We screen 10 crystals of space group Immm for a volume per atom of 15.10 Å³, within 0.30 Å³, calculating one candidate after another with PBE in VASP 6.6.1.

For all candidates, the mean atomic mass is known beforehand:

```
candidate    mean atomic mass (u)
SmV6Ga4In2                     74
ZrSi2SnO8                      33
Tm6InCo2                      138
LuV4Fe2Si6                     51
HfNb2Ga6Fe3                    79
TaW3Si8                        80
Mg2CuO3                        27
ZrCr6Ga6                       63
HfCoSi2                        73
Tm3Mn4Ge4                      92
```

Earlier results for crystals of space group Immm show that those with a higher mean atomic mass mostly have a larger volume per atom, which guides the choice.

First, Tm3Mn4Ge4 is calculated: 17.55 Å³. This is too high, so a crystal with a lower mean atomic mass is next: HfCoSi2, at 73 u. It gives 13.98 Å³. A linear estimate from the last two results gives a mean atomic mass of about 79 u. The closest remaining candidate, HfNb2Ga6Fe3 at 79 u, yields 15.10 Å³. The result is within tolerance, and the search ends with this crystal after three runs.